# Which of the crystals that contain lanthanum has the wanted formation energy

A formation energy of -3.68 eV/atom, within 0.10 eV/atom, is sought among 13 crystals that contain lanthanum. The formation energy of each candidate is obtained separately from an r2SCAN calculation in VASP.

The mean atomic mass of every candidate is already known and is listed below.

| candidate | mean atomic mass (u) |
|---|---|
| LaScTa2O8 (I-4) | 56.15 |
| LaY2Cd3 (P-3m1) | 108.99 |
| LaLuSc2O6 (P4/mmm) | 49.98 |
| La2LuAl3O9 (P-3m1) | 45.18 |
| LaHfNO2 (I2_12_12_1) | 72.68 |
| LaInO3 (Pnma) | 60.35 |
| LaLu2YO6 (P4/mmm) | 67.38 |
| La2Te2S (P-3m1) | 113.02 |
| La2LuScO6 (R3) | 59.37 |
| LaHfNO2 (Pmma) | 72.68 |
| LaCu3Pt2 (P6/mmm) | 119.95 |
| Ca2LaSiP (P4mm) | 55.62 |
| LaTiAlPbO6 (F-43m) | 51.70 |

For crystals that contain lanthanum, earlier calculations indicate that where the mean atomic mass is higher, the formation energy is mostly higher as well. This trend steers the search. The calculation for La2Te2S, the first candidate, yields a formation energy of -1.89 eV/atom. The value is too high, which points to a lower mean atomic mass. The next choice, LaHfNO2 (I2_12_12_1) at 72.68 u, yields -3.21 eV/atom. A linear estimate through the previous two points places the target at a mean atomic mass near 58.32 u. Of the untried candidates, La2LuScO6 with 59.37 u lies closest and comes out at -3.72 eV/atom. This meets the target of -3.68 eV/atom within the tolerance, so this crystal is the match, after three runs.